**Choice of the thickness of a film with (110) faces for a given minimum direct gap of CdSe (zinc blende)**

The aim is to find the thickness of a film with (110) faces at which CdSe (zinc blende) has a minimum direct gap of 2.24 eV, to within 0.03 eV. Calculations use r2SCAN in GPAW 26.7.0. The choice of setting is limited to 4.3, 6.5, 8.6 and 10.8 Å.

First run: 10.8 Å, giving 1.62 eV. The first run was at an end of the available range, and the result came out too low. This leaves settings on one side only. The next choice is 6.5 Å, which gives 1.85 eV.

The step helped but was not enough. A run further on, at 4.3 Å, gives 2.25 eV. This value is within the tolerance of the target. The search took three runs in total.